## Finding the biaxial strain in the (100) plane that gives TiCu (P4/nmm) a chosen strain normal to the plane

At what biaxial strain in the (100) plane does the strain normal to the plane of TiCu (P4/nmm) come to −1.14 %, within 0.10 %? I answered this with PBEsol calculations in VASP 6.6.1. For this part of the report, the only settings that could be modelled were -1, -0.5, +0.5 and +1 %.

A first run was made at −1 %, and the result is 1.25 %. It is known that a crystal that is stretched in a plane usually gets thinner across it. As the result up to this point was too high, this pointed towards −0.5 %, which gave 0.62 %.

The last two runs, joined by a straight line, point to about +0.90 %. At +1 %, the closest setting to that, the value is −1.21 %. Since this is within the tolerance, the search stopped at this point, having taken three runs.